## Finding the wanted elastic constant C11 among crystals of space group P4/mmm

Goal: among 15 crystals of space group P4/mmm, one with an elastic constant C11 of 181.2 GPa, within 10.0 GPa. The elastic constant C11 is calculated per candidate with SevenNet-0 in SevenNet. The table below lists the mean nearest-neighbour distance of each candidate from earlier calculations.

| candidate | mean nearest-neighbour distance (Å) |
|---|---|
| Ti2Co5NiMo2 | 2.537 |
| CrInCN | 2.253 |
| Mg6GaSn | 3.078 |
| Ba2LiScO4 | 2.157 |
| SrCa6Sn | 3.594 |
| Sr2CrHgS4 | 2.513 |
| TiTaCo6 | 2.538 |
| K4HBr3 | 3.185 |
| Zn3BN3 | 1.771 |
| LaLuSn6 | 3.309 |
| SrCa6Si | 3.500 |
| KYHf2O6 | 2.204 |
| In2SbP | 2.922 |
| SrCa6Ge | 3.527 |
| Al5CoNi4 | 2.487 |

For crystals of space group P4/mmm, earlier results link a larger mean nearest-neighbour distance to a lower elastic constant C11 in most cases. The choice of candidates follows this rule.

Starting with LaLuSn6, we get 58.2 GPa.

This is too low, so the next candidate has a smaller mean nearest-neighbour distance: TiTaCo6, with 2.538 Å. It gives 240.5 GPa.

The last two results, joined by a straight line, point to a mean nearest-neighbour distance near 2.789 Å. Running In2SbP, whose mean nearest-neighbour distance of 2.922 Å is the nearest among those left, gives 95.7 GPa.

The earlier results narrow the wanted mean nearest-neighbour distance to the range from 2.538 Å to 2.922 Å. None of the candidates not yet computed lies inside it, so the search stops here. The result closest to 181.2 GPa was that of TiTaCo6, 240.5 GPa.